Here we search 10 films that contain nitrogen for an ionisation energy of 4.633 eV. The tolerance is 0.060 eV. We calculate one candidate after the other with LDA in CP2K.

First, the mean nearest-neighbour distance of every candidate. Earlier calculations give these values:

| candidate | crystal structure | film | mean nearest-neighbour distance (Å) |
|---|---|---|---|
| Ge2SnN4(010) | P2_1/m | 8.0 Å | 1.81 |
| Ga3AsN2(110) | Cmc2_1 | 10.3 Å | 2.00 |
| Al4Ga3In2N9(010) | – | 14 Å, In at the surface | 1.91 |
| Sc2Al5Ga3N10(11-20) | – | 8 Å, Sc at the surface | 1.87 |
| ScInN2(001) | I4_1/amd | 9.1 Å | 2.19 |
| AlGaB2N4(11-20) | P3m1 | 4.3 Å | 1.57 |
| CdSiN2(010) | Pna2_1 | 10.0 Å | 1.82 |
| Sc3In2N5(001) | – | 11 Å, In at the surface | 2.22 |
| GaInSbN(11-20) | R3m | 7.8 Å | 2.13 |
| Si15P2N18(0001) | – | 7 Å, P at the surface | 1.70 |

We can lean on earlier results for films that contain nitrogen. In those, crystals with a larger mean nearest-neighbour distance mostly had a lower ionisation energy. The choice follows this trend. First candidate: CdSiN2(010). Its ionisation energy is 6.007 eV. The result is too high. We move to a larger mean nearest-neighbour distance and take Sc3In2N5(001) (2.22 Å). It gives 4.469 eV. Draw a straight line through the last two results. It reaches the target near a mean nearest-neighbour distance of 2.18 Å. The closest remaining candidate is ScInN2(001) (2.19 Å), and it gives 4.118 eV. The result for ScInN2(001) moved away from the target. That goes against the rule of thumb. So the mean nearest-neighbour distance is not all that counts. The search goes on. We are below the target. So we look for a smaller mean nearest-neighbour distance. Ga3AsN2(110), at 2.00 Å, gives 5.565 eV. From the last two results, a straight line points to a mean nearest-neighbour distance of roughly 2.12 Å. We take GaInSbN(11-20), with 2.13 Å, as the closest. It gives 4.646 eV. The search is over after five runs: this crystal is the one we were looking for.